This memo records a search among 14 films with (100) faces that contain tellurium for a surface energy of 0.143 J/m² within 0.020 J/m², calculating one candidate at a time with PBE in VASP. For each candidate, mean nearest-neighbour distance is already available from earlier calculations:

| candidate | crystal structure | film | mean nearest-neighbour distance (Å) |
|---|---|---|---|
| Zn4CdTe4S(100) | Imm2 | 6.5 Å | 2.529 |
| ZrWTe8(100) | P422 | 19.8 Å | 2.873 |
| Te5Se(100) | C2 | 5.8 Å | 2.973 |
| TaNbTeC(100) | Imm2 | 6.4 Å | 2.188 |
| ZnCd2Te3(100) | I-4m2 | 4.6 Å | 2.703 |
| AgInTe2(100) | P-42_1m | 11.0 Å | 2.749 |
| Sc2GeTe4(100) | I-4m2 | 8.9 Å | 2.817 |
| MgHg2Te2Se(100) | I-4m2 | 6.9 Å | 2.739 |
| Hg5Te3Se2(100) | Imm2 | 4.6 Å | 2.691 |
| Tl2CdSnTe4(100) | I-42m | 8.7 Å | 2.986 |
| LaCuTeO(100) | P4/nmm | 4.2 Å | 2.383 |
| CsLiTeO4(100) | I-4 | 15.1 Å | 2.027 |
| CrTeC(100) | Pmn2_1 | 8.5 Å | 2.014 |
| IrTe2(100) | C2/m | 10.1 Å | 2.610 |

Among films with (100) faces that contain tellurium, mean nearest-neighbour distance and surface energy mostly move in opposite directions in earlier results: a larger mean nearest-neighbour distance goes with a lower surface energy. The search uses this.

Candidate 1: CrTeC(100). Result: 0.372 J/m².

The last value is too high. Moving to a larger mean nearest-neighbour distance, the next candidate is LaCuTeO(100), with 2.383 Å. It gives 0.440 J/m².

The value for LaCuTeO(100) is further from the target than before, which the rule of thumb does not predict. Other factors besides the mean nearest-neighbour distance apply, and the search proceeds. To bring the value down, a crystal with a larger mean nearest-neighbour distance is taken: ZrWTe8(100), at 2.873 Å. Its result is 0.154 J/m².

This is the crystal sought, and the search ends.